### Locating a desired Fermi velocity among crystals of space group R-3m

Among 8 crystals of space group R-3m, one with a Fermi velocity of 6.1 ×10⁵ m/s, within 0.3 ×10⁵ m/s, was sought by calculating candidates in sequence with Quantum ESPRESSO and WC. Before these calculations, I relaxed the crystal structures with PBE.

The search draws on the known mean atomic mass of each candidate, given in this table.

| candidate | mean atomic mass (u) |
|---|---|
| BiTe | 168.3 |
| Co3Pd | 70.8 |
| TiWN2 | 64.9 |
| ZrTiN2 | 41.8 |
| TiTaSi2 | 71.2 |
| In | 114.8 |
| KTiS2 | 37.8 |
| ZrWN2 | 75.8 |

Earlier results show a tendency among crystals of space group R-3m: a higher mean atomic mass mostly goes with a higher Fermi velocity. This served as a guide for the choice.

A first calculation for TiTaSi2 gave 3.9 ×10⁵ m/s.

This is too low, so I turned to a crystal with a higher mean atomic mass: ZrWN2, whose mean atomic mass is 75.8 u. It gave 6.1 ×10⁵ m/s.

Its value matches the target of 6.1 ×10⁵ m/s within the tolerance, so this is the crystal I was looking for.